Identifying which of the crystals that contain palladium meets a set elastic constant C44

This search looked for a crystal among 11 crystals that contain palladium whose elastic constant C44 was 26.38 GPa to within 4.00 GPa. Each candidate was calculated separately with MACE-MPA-0 in MACE.

Earlier calculations had already given volume per atom for every candidate. These values are listed below.

| candidate | structure | volume per atom (Å³) |
|---|---|---|
| Ag2Pd7Sn3 | P3m1 | 17.12 |
| NiPdSn4 | P4/mmm | 22.47 |
| Ni3PdSi4 | R3 | 11.94 |
| MnNi6Pd | P4/mmm | 11.78 |
| AuPdSn2 | P-31m | 22.22 |
| SrZrPd4Si4 | P4mm | 17.48 |
| SrPdO2 | P4/mmm | 14.67 |
| HfTiZnPd | P4/mmm | 17.00 |
| PdSi | P2_13 | 14.15 |
| Co4AgPd3 | R-3m | 13.73 |
| Fe9CoPd2 | P4/mmm | 12.57 |

Earlier results for crystals that contain palladium showed that those with a larger volume per atom mostly had a lower elastic constant C44. This guided the choice of candidates.

Starting with NiPdSn4, the result was 14.42 GPa.

To bring the value up toward the target, AuPdSn2 was taken next for its smaller volume per atom of 22.22 Å³. The result was 26.93 GPa.

This crystal was within the tolerance of the target, and the search ended after two runs.